**Search among crystals that contain indium for a given formation energy**

Sought among 13 crystals that contain indium: a formation energy of -2.257 eV/atom, within 0.070 eV/atom. Candidates are calculated one at a time with WC in SIESTA 5.4.2.

Known mean nearest-neighbour distances of the candidates, taken from earlier calculations, are listed below.

| candidate | structure | mean nearest-neighbour distance (Å) |
|---|---|---|
| GaIn3SbP3 | Pmm2 | 2.52 |
| Y3InN4 | R-3m | 2.40 |
| InSb2P3 | P-6m2 | 2.67 |
| ScGa2InO6 | R3 | 1.99 |
| ScGa2InSe6 | R3 | 2.60 |
| Sc4In3N7 | R3m | 2.27 |
| GaInAsP | Cm | 2.46 |
| ScGa2InS6 | R3 | 2.45 |
| CuInS2 | I-42d | 2.35 |
| In2O3 | R-3c | 2.15 |
| Sc5InN6 | Cm | 2.13 |
| In2Pd9Sn | P-3m1 | 2.82 |
| In2NiAuPd2 | P3m1 | 2.69 |

The search is guided by earlier results for crystals that contain indium: where the mean nearest-neighbour distance is larger, the formation energy is mostly higher as well.

First candidate: ScGa2InSe6, -0.765 eV/atom. The result is too high, which points to a smaller mean nearest-neighbour distance. The next candidate is therefore Sc5InN6, with a mean nearest-neighbour distance of 2.13 Å, and it gives -1.858 eV/atom. Above the target, so a smaller mean nearest-neighbour distance is tried next. ScGa2InO6, at 1.99 Å, gives -2.293 eV/atom. Close enough to -2.257 eV/atom, so this is the crystal sought.